Here the task is to find, among 10 crystals that contain hafnium, a crystal with a degree of spin polarisation near the Fermi level of 103 %, within 4 %. The degree of spin polarisation near the Fermi level is calculated in VASP 6.6.1 with rSCAN, candidate by candidate. The geometries come from an earlier relaxation with PBEsol. Below, each candidate is listed with its mean atomic mass, which is already known.

```
candidate    structure  mean atomic mass (u)
HfTi2CrN4         Pmmm                 47.78
Hf3Co3SiGe2      P-62m                 98.40
HfRuN2          P4/mmm                 76.89
HfCrNO             R3m                 65.12
HfCrCN             R3m                 64.13
Hf2Cr3N5        I4/mmm                 58.30
HfCo2Sn        Heusler                103.77
HfFeNO             R3m                 66.09
Zr2HfVN4          Pmm2                 58.49
HfTiCrN3          Imm2                 53.40
```

Since earlier results for crystals that contain hafnium mostly pair a higher mean atomic mass with a higher degree of spin polarisation near the Fermi level, the candidates are chosen accordingly.

For Hf2Cr3N5, the first candidate, the calculated degree of spin polarisation near the Fermi level is 1 %. The value falls short of the target, so the search moves to a higher mean atomic mass, taking HfCo2Sn (103.77 u). Its result is 100 %. This crystal is therefore the one sought, and the search ends.